Candidates: 11 crystals that contain lithium. Wanted: a Debye temperature of 389 K, tolerance 10 K. The Debye temperature is computed candidate by candidate with PBEsol in VASP 6.6.1. Table of volumes per atom, one per candidate, from earlier calculations:

| candidate | volume per atom (Å³) |
|---|---|
| Li2InPb (Heusler) | 20.12 |
| NaLi5Bi2 (P3m1) | 22.18 |
| LiAg (I4_1/amd) | 15.51 |
| Li2CuAs (P6_3/mmc) | 14.58 |
| LiGa2Co (Heusler) | 12.13 |
| LiBiTeSe (Pmn2_1) | 26.80 |
| LiAgS (half-Heusler) | 17.10 |
| Li8GeO6 (R-3) | 8.03 |
| LiAgS (Cmcm) | 18.24 |
| NaLiGeTeO6 (R3) | 11.84 |
| LiPt3 (Cu3Au type) | 14.01 |

Among crystals that contain lithium, a larger volume per atom mostly goes with a lower Debye temperature. This is known from earlier results. The search uses it to pick candidates.

1. The first candidate is LiAgS (Cmcm). Its Debye temperature comes out as 165 K.
2. The value is too low, so the search moves to a smaller volume per atom. NaLiGeTeO6 has 11.84 Å³, and its result is 396 K.

This is the crystal that was looked for. The search ends here.